The aim is to find, among 11 crystals that contain sodium, one with an effective electron mass of 0.20 mₑ, within 0.01 mₑ. Candidates are calculated one by one with MS2 in GPAW. All geometries come from an earlier relaxation with PBE. Each candidate's band gap is already known from earlier calculations, as listed below.

\begin{tabular}{lr}
\hline
candidate & band gap (eV) \\
\hline
RbNa3F4 (Imma) & 5.1 \\
Na3ICl2 (P-3m1) & 3.6 \\
Na2Sb2TeS3 (Cm) & 1.0 \\
NaLi4Ag3S4 (P-43m) & 1.3 \\
NaLiBrCl (R3m) & 5.2 \\
Rb2Na2PBr (P4mm) & 0.6 \\
Na2Tl2PBr (P4mm) & 0.3 \\
Na2BiSbTeS3 (Cm) & 1.0 \\
NaLiTaNbO6 (R3) & 3.5 \\
K2Na2PBr (P4mm) & 0.6 \\
RbNa3F4 (Pm-3m) & 5.0 \\
\hline
\end{tabular}

In earlier results for crystals that contain sodium, band gap and effective electron mass mostly rise together. A candidate with a larger band gap is therefore expected to have a larger effective electron mass. Na2BiSbTeS3 comes first. Its effective electron mass is 0.24 mₑ. Since the value is too high, Rb2Na2PBr is tried next for its smaller band gap of 0.6 eV. It gives 0.20 mₑ. This crystal meets the target of 0.20 mₑ, and the search ends after two runs.